Determination of the biaxial strain in the (0001) plane yielding a specified density for AlB2PN2 (P3m1)

For AlB2PN2 (P3m1), the biaxial strain in the (0001) plane that brings the density to 3.06 g/cm³ within 0.01 g/cm³ was sought through calculations with r2SCAN in GPAW 26.7.0. The settings available for the runs are limited to -1.5, -0.75, 0, +0.75 and +1.5 %.

Initially, a value of 3.11 g/cm³ was obtained at 0 %.
The result up to this point was too high. This, together with the fact that stretching a crystal usually lowers its density, led to +1.5 % being calculated next, and 3.03 g/cm³ was obtained.
By a linear estimate, the target is reached at about +0.94 %. The run at the nearest setting, +0.75 %, yielded 3.07 g/cm³.
As this falls within the tolerance, no further settings were examined.

All runs are summarized below in chronological order.

```
strain (%)  density (g/cm³)
0                      3.11
1.5                    3.03
0.75                   3.07
```